The aim is to find the biaxial strain in the (0001) plane that brings the volume per atom of Cu (hcp) to 12.211 Å³, within 0.020 Å³. We answer this with PBE in CP2K 2026.2. The available settings are limited to -0.8, 0, +0.8 and +1.6 %.

The first run, at 0 %, gives 12.086 Å³.

The current value is too low. Since stretching a crystal usually gives it more volume, the next run uses +1.6 % and gives 12.339 Å³.

A linear estimate from the last two runs places the target near +0.79 %. We run the closest available setting, +0.8 %, and obtain 12.213 Å³.

This value is within the tolerance, which ends the search.